## Screening crystals of space group P3m1 by longitudinal speed of sound

Our target is a longitudinal speed of sound of 7.39 km/s, within 0.20 km/s, among 11 crystals of space group P3m1. The longitudinal speed of sound is calculated one crystal at a time with r2SCAN+D3(BJ)-ATM in the unnamed plane-wave code.

We start from known values. Earlier calculations give the following volumes per atom:

| candidate | volume per atom (Å³) |
|---|---|
| Al2InSbP2 | 24.742 |
| ScInN2 | 14.820 |
| Al3AsP2 | 21.085 |
| GaBPN | 11.699 |
| Ga2SbAs | 25.484 |
| Al3Sb2As | 26.887 |
| AlBPN | 11.385 |
| MgCdSeS | 25.404 |
| Al2SbAs | 25.786 |
| MgZnSeS | 22.520 |
| InBPN | 13.768 |

We can use a trend from earlier results. For crystals of space group P3m1, the longitudinal speed of sound is mostly lower where the volume per atom is larger.

Our first calculation, for Al2InSbP2, gives 5.53 km/s.

Too low, so we move to a smaller volume per atom and try Al3AsP2 (21.085 Å³), which gives 7.33 km/s.

So this is the crystal we wanted, and the search ends here.